Among 10 crystals of four elements, one with an elastic constant C33 of 123 GPa, within 20 GPa, was searched for by calculating candidates one by one with SevenNet-l3i5 in SevenNet. As a starting point, the following table gives the volume per atom of each candidate from earlier calculations.

\begin{tabular}{lrr}
\hline
candidate & structure & volume per atom (Å³) \\
\hline
LiHf2BiO6 & R3 & 13.237 \\
Re3MoTe4S4 & R3m & 22.390 \\
Na4SrCS & P-6m2 & 23.229 \\
Cr6CoRuN2 & P4/mmm & 10.749 \\
Sr2NbAsO6 & P4/mmm & 13.617 \\
Hf3V3Al6C10 & P-3m1 & 10.966 \\
Ti2NbCN2 & I4mm & 10.278 \\
Fe2RuSbO6 & R3 & 11.447 \\
AlNiRhIr & R3m & 13.473 \\
CrWCN & P3m1 & 9.516 \\
\hline
\end{tabular}

For crystals of four elements, earlier results indicate that the elastic constant C33 is mostly lower where the volume per atom is larger. This served as a guide in the search. Starting with Hf3V3Al6C10, we obtain an elastic constant C33 of 353 GPa. Being too high, the value calls for a larger volume per atom. For Sr2NbAsO6, with 13.617 Å³, the result is 185 GPa. Next, Re3MoTe4S4 was chosen for its larger volume per atom of 22.390 Å³, since the previous value was too high. It yields 63 GPa. With the results in hand and the search rule applied, the wanted crystal is expected to have a volume per atom between 13.617 Å³ and 22.390 Å³. Among the candidates not yet tried, none lies in that range, and the search therefore ends here. The closest value was found for Re3MoTe4S4, namely 63 GPa.